The aim is to find the strain along [110] under uniaxial stress at which the minimum direct gap of ZrO2 (P4_2/nmc) reaches 4.869 eV, to within 0.010 eV. This is answered with mBJ calculations in VASP. Prior to these calculations, all structures had been relaxed using PBEsol. The set of permitted settings is limited to 0, +1, +2 and +3 %, and any run must use one of these.

At 0 %, the starting point, the result is 5.098 eV.

Next is +2 %, which gives 4.952 eV. It was chosen because the first run, at an extreme of the range, gave a value above the target, so only one side of the range was left to search.

The last two points, joined by a straight line, meet the target at around +3.1 %. Taking the nearest available setting, +3 %, the result is 4.869 eV.

The target is reached to within tolerance, and the search ends.